The minimum direct gap of Sc2GeTe2Se2 (I-4m2) depends on the biaxial strain in the (001) plane. Runs with r2SCAN in GPAW are used to find where it comes to 0.662 eV, within 0.009 eV. Runs can only be done at -1.6, -0.8, 0, +0.8 and +1.6 %. Nothing in between is available.

Starting at +1.6 %, the calculation returns 0.689 eV. With the first run at an extreme setting giving too high a value, there was only one way to go, and +0.8 % was run next, giving 0.644 eV. No available setting meets the tolerance. The neighbours +0.8 % and +1.6 % bracket 0.662 eV, and of these +0.8 % comes closest at 0.644 eV. Linear interpolation puts the target near +1.12 %.